For SiO2 (rutile), the electron affinity depends on the thickness of a film with (100) faces. The aim is to find the setting that gives 4.028 eV within a tolerance of 0.020 eV, and PBE calculations in Quantum ESPRESSO 7.5 are used for this. Calculations can be carried out at the following settings only: 4.2, 8.5, 12.7 and 16.9 Å.

First, the calculation is carried out at 4.2 Å. The result is 4.218 eV. The first run was made at the extreme setting, and the value obtained is too high. Only settings on one side remain, so 12.7 Å is taken next. It gives 3.928 eV. The results at 4.2 Å and 12.7 Å bracket the target. A run is therefore made at 8.5 Å, between the two, and 4.014 eV is found. This value is accepted, as it lies within the tolerance of the target.

In the table that follows, the runs are reproduced in the sequence in which they were carried out.

| thickness (Å) | electron affinity (eV) |
|---|---|
| 4.2 | 4.218 |
| 12.7 | 3.928 |
| 8.5 | 4.014 |